# Finding the biaxial strain in the (001) plane that gives CsPH2O4 (P2_1/m) the wanted minimum direct gap

Here the target is a minimum direct gap of 7.02 eV for CsPH2O4 (P2_1/m), within 0.01 eV, and the quantity we vary is the biaxial strain in the (001) plane. Calculations are done with HSE06@PBE in GPAW. Each crystal structure was first relaxed with PBE, and the calculations started from these geometries. Keep in mind that calculations are available only at -1.5, -0.75, 0, +0.75 and +1.5 %, so the answer has to be one of these settings.

The first run, at 0 %, gives 6.97 eV. Too low. To learn which direction helps, we make a second run at +1.5 % and obtain 6.89 eV. Fitting a straight line to the last two results suggests -0.94 %. Rounding to the nearest available setting, we run -0.75 % and get 7.02 eV. The target is met within the tolerance, and the search is complete.